I tried to determine the strain along [0001] under uniaxial stress at which Zr3Ti4N7 (R3m) reaches a volume per atom of 10.78 Å³, allowing a deviation of 0.01 Å³. All runs were done with MACE-MPA-0 in MACE 0.3.16. I could only run the calculations at -1.5, 0, +1.5 and +3 %.

For a starting point I chose 0 %. This gave 10.71 Å³. Because stretching a crystal usually gives it more volume, and my value was too low, I tried +1.5 % next and obtained 10.78 Å³. Because this result is within the tolerance of the target, I did not need any further runs.